For Pt4GeTe5 (R-3m) we set out to find the biaxial strain in the (11-20) plane at which its density reaches 11.519 g/cm³, within 0.030 g/cm³, by calculation with r2SCAN in the unnamed code. Our runs are restricted to -2.4, -1.2, 0, +1.2 and +2.4 %, which means any answer must come from among these points.

We began at 0 % and obtained 11.250 g/cm³. The value obtained so far was too low, and since stretching a crystal usually lowers its density, the search moved to -1.2 %, which gave 11.391 g/cm³.

A straight line through the last two runs reaches the target at about -2.3 %. The nearest available setting is -2.4 %, and the run there gave 11.530 g/cm³. That is close enough to the target of 11.519 g/cm³, and no further runs were needed.